### Which of the crystals of space group R3m that contain selenium has the wanted elastic constant C33?

Which of 11 crystals of space group R3m that contain selenium has an elastic constant C33 of 67.0 GPa, within 2.0 GPa? We calculate the elastic constant C33 for one candidate at a time with MACE-MPA-0 in MACE 0.3.16. Earlier calculations provide the mean nearest-neighbour distance of every candidate. We collect them in the following table.

| candidate | mean nearest-neighbour distance (Å) |
|---|---|
| RbYb2TlSe2S2 | 2.885 |
| Mg5Te4Se | 2.744 |
| Zn4CdSeS4 | 2.391 |
| In4CdAs4Se | 2.668 |
| Zn3CdSe2S2 | 2.424 |
| Pb4TeSeS2 | 3.078 |
| MgAlGa3CdSe8 | 2.590 |
| Zn5Te2SeS2 | 2.466 |
| MgMnSe2 | 2.573 |
| Hf4SeS7 | 2.562 |
| Mg4TeSe3 | 2.622 |

Among crystals of space group R3m that contain selenium, a larger mean nearest-neighbour distance has mostly gone together with a lower elastic constant C33 in earlier results. This helps us decide which candidate to try.

We start with Zn4CdSeS4, which gives 119.4 GPa.

To bring the result down, we choose RbYb2TlSe2S2, whose mean nearest-neighbour distance is larger at 2.885 Å. The calculation gives 42.2 GPa.

The straight line through the last two results meets the target at a mean nearest-neighbour distance of about 2.726 Å, so Mg5Te4Se, with 2.744 Å, comes next. It gives 65.7 GPa.

This crystal meets the target of 67.0 GPa within the tolerance, which ends the search after three runs.